The volume per atom of Zr2TiO6 (Immm) depends on the pressure. We look for the pressure at which it equals 9.793 Å³, within 0.020 Å³. All runs use LDA in VASP. The allowed settings are 0, 2.5, 5, 7.5 and 10 GPa, and no others.

The first run is at 0 GPa. It gives 10.065 Å³.

Physics helps here: pressure lowers the volume per atom. The current value is too high. So we move to 2.5 GPa. Its result is 9.975 Å³.

A linear estimate from the last two runs gives about 7.6 GPa. The nearest setting we can use is 7.5 GPa. There the value is 9.806 Å³.

The tolerance is met. The search took three runs.